The question was which biaxial strain in the (0001) plane brings the in-plane stress of AlGa2N3 (P3m1) to 3.122 GPa, give or take 0.600 GPa. I answered it with SevenNet-l3i5+D3(BJ) runs in SevenNet 0.13.0. The calculations can only be done at -1.5, -0.75, +0.75 and +1.5 %, so those are the values to pick from.

I began with a run at −1.5 %. It came out at −6.669 GPa.

The value so far is too low. We know that more stretching needs more tensile stress. So I tried −0.75 % next. It gives −3.226 GPa.

Drawing a straight line through the last two points gives about +0.63 %. The closest I could run was +0.75 %, which gave 3.091 GPa.

This lies within the tolerance of the target. The search took three runs.